The question here is what pressure brings the lattice parameter a of Zr3Ti2O10 (I4/mmm) to 3.5369 Å, within 0.0010 Å. Runs with MACE-MPA-0 in MACE are used to find it. The data set contains runs for 0, 1.5, 3 and 4.5 GPa, and for no other settings.

A first run is made at 0 GPa. It gives 3.5598 Å. At this point the value is too high. The search continues on the side given by the fact that pressure usually shortens the lattice parameters, which leads to 3 GPa and a result of 3.5445 Å. A straight line through the last two runs reaches the target at about 4.5 GPa. The nearest available setting is 4.5 GPa, which gives 3.5372 Å. The result is within the tolerance, so the search stops here.